The question for KSrHfBiO6 (F-43m) is at which biaxial strain in the (001) plane its band gap reaches 1.914 eV, within 0.020 eV. We answer it with r2SCAN calculations in VASP. We did not relax the structures in this step. That had already been done with PBEsol. The choice is restricted to the settings we can actually run, which are 0, +0.75, +1.5 and +2.25 %.

First up is 0 %, giving 2.055 eV.

Too high at the very first setting, which was already at the edge of the range. So the search can only continue on one side, and +0.75 % is the next stop. It returns 1.906 eV.

Good enough: it is inside the tolerance band around 1.914 eV, so no further runs are needed.